Which biaxial strain in the (10-10) plane gives CuCSN (P6_3mc) a strain normal to the plane of 0.68 %, within 0.10 %? We find out by calculation with MACE-MPA-0 in MACE. Runs are available only at -1, -0.5, +0.5 and +1 %.

At +0.5 %, the first run yields −0.69 %.

At this point the value is too low. A known fact helps here: a crystal that is stretched in a plane usually gets thinner across it. It points the search toward −0.5 %. The value for −0.5 % is 0.75 %. The target was 0.68 %. This result lies within the tolerance, so we stop after two runs.